Finding the share of Tl replaced by Cs at which Tl2SnCl6 (Fm-3m) attains a chosen band gap

The aim here is to find at which share of Tl replaced by Cs the band gap of Tl2SnCl6 (Fm-3m) comes to 2.425 eV, within 0.010 eV. I answer this with LDA calculations in SIESTA 5.4.2. The crystal structures were relaxed beforehand with r2SCAN. Calculations can be carried out only at the following settings: 0, 25, 50, 75 and 100 %.

The first run, at 50 %, gave 2.287 eV. With the result below the target and no direction yet known, I tried 75 % next, which gave 2.348 eV. I continued in the same direction to 100 %, as the last step had not gone far enough. This yielded 2.418 eV. This lies within the tolerance around the target of 2.425 eV, so I ended the search after three runs.